Pressure needed for a chosen lattice parameter a in Ta2NbW2C5 (R-3m)

Which pressure brings the lattice parameter a of Ta2NbW2C5 (R-3m) to 3.1545 Å within 0.0010 Å? Runs with CHGNet 0.3.0 in the chgnet package answer this. We can only run the calculations at 0, 2.5, 5, 7.5 and 10 GPa.

The first run, at 5 GPa, gives 3.1450 Å. The value so far is too low. Since pressure usually shortens the lattice parameters, the next setting is 0 GPa. It gives 3.1622 Å. From the last two runs, a straight line hits the target at roughly 2.2 GPa. At 2.5 GPa, the closest setting, the result is 3.1547 Å. That matches 3.1545 Å within the tolerance, and the search is done.